Among 10 films that contain beryllium, we look for one whose ionisation energy comes to 5.089 eV, with a tolerance of 0.050 eV. We compute the ionisation energy candidate by candidate, using PBE in GPAW. Before these calculations, we relax the crystal structures with PBEsol.

Earlier calculations supply the band gap for all candidates, and I list them here.

| candidate | crystal structure | film | band gap (eV) |
|---|---|---|---|
| BeSnP2(110) | I-42d | 9.5 Å | 0.46 |
| BeGeAs2(11-20) | P3m1 | 7.6 Å | 0.73 |
| BeTe(110) | zinc blende | 13.9 Å | 1.49 |
| Mg4Be2Ge3(111) | – | 11 Å, Be at the surface | 0.22 |
| MgBeO2(11-20) | P3m1 | 10.5 Å | 3.46 |
| BeCdSeS(11-20) | R3m | 3.9 Å | 2.82 |
| Mg2BeSi3N6(110) | – | 10 Å, Be at the surface | 2.80 |
| BeO(11-20) | wurtzite | 10.8 Å | 6.81 |
| ZnBeS2(11-20) | R3m | 9.0 Å | 2.69 |
| LiBeBO3(010) | P-1 | 4.0 Å | 4.39 |

Earlier results show a trend for films that contain beryllium. When their band gap is larger, their ionisation energy is mostly higher as well, so I let this guide the choice. We start with BeTe(110), whose ionisation energy comes out at 5.198 eV. Since the last value is too high, the next candidate is BeGeAs2(11-20), with a smaller band gap of 0.73 eV. We obtain 5.071 eV. The search stops here, after two runs, because this crystal meets the target closely enough.